The question is which strain along [0001] under uniaxial stress gives Co3Ni3Pt (R3m) a density of 11.63 g/cm³, with a tolerance of 0.01 g/cm³. PBEsol calculations in VASP settle it. Only the settings -2, -1, 0, +1 and +2 % are available for calculation, and no values in between can be run.

Starting at -1 %, the result is 11.57 g/cm³. It is known that stretching a crystal usually lowers its density. Because the current value is too low, the next run used -2 % and obtained 11.63 g/cm³. That result is within the tolerance, and the search stops after two runs.